Goal: a density of 5.277 g/cm³ for NbVO4 (Cmmm), within 0.009 g/cm³, by varying the biaxial strain in the (001) plane. All runs use PBEsol in VASP 6.6.1. The available settings are 0, +1, +2 and +3 %. Runs at other settings are not possible.

The first run, at 0 %, gives 5.341 g/cm³.

With the value too high, the search moves toward +1 % because stretching a crystal usually lowers its density. That run gives 5.283 g/cm³.

The run at +1 % gives 5.283 g/cm³, which meets the target of 5.277 g/cm³. The search took two runs.